# Search for a specified maximum zone-centre phonon frequency without LO shift among crystals that contain aluminium

This memo describes a search among 11 crystals that contain aluminium for one with a maximum zone-centre phonon frequency without LO shift of 667.54 cm⁻¹, within 20.00 cm⁻¹. Candidates are calculated one by one with PET-MAD-S 1.6 in UPET 0.3.1.

Earlier calculations provide the mean nearest-neighbour distance for each candidate. These values are given in the following table.

```
candidate           mean nearest-neighbour distance (Å)
AlPt2Ir2As (P4mm)                                 2.393
Al3B2AsP4 (R3m)                                   2.167
YAlInN3 (P3m1)                                    2.235
Al3Mo4 (P6/mmm)                                   2.565
NbAlRu2 (P4/mmm)                                  2.669
Mg2AlTlBr8 (Cmmm)                                 2.645
Al2Ga5InAs8 (Cm)                                  2.464
Al2SbP (R3m)                                      2.458
AlGa2In3Sb6 (P3m1)                                2.726
AlGaIn4As6 (Cm)                                   2.557
Al2Ga2InN5 (Imm2)                                 1.947
```

Among crystals that contain aluminium, a larger mean nearest-neighbour distance has in earlier results mostly gone with a lower maximum zone-centre phonon frequency without LO shift. The choice of candidates is guided accordingly.

Starting with AlGaIn4As6, the calculation yields a maximum zone-centre phonon frequency without LO shift of 338.10 cm⁻¹. Since the result falls short of the target, the next candidate should have a smaller mean nearest-neighbour distance. This is Al3B2AsP4 (2.167 Å), which gives 706.87 cm⁻¹. A straight line through the last two results puts the target at a mean nearest-neighbour distance of about 2.209 Å. Of the remaining candidates, YAlInN3 comes nearest (2.235 Å), and it gives 664.44 cm⁻¹. This crystal meets the target of 667.54 cm⁻¹ within the tolerance and is the one sought.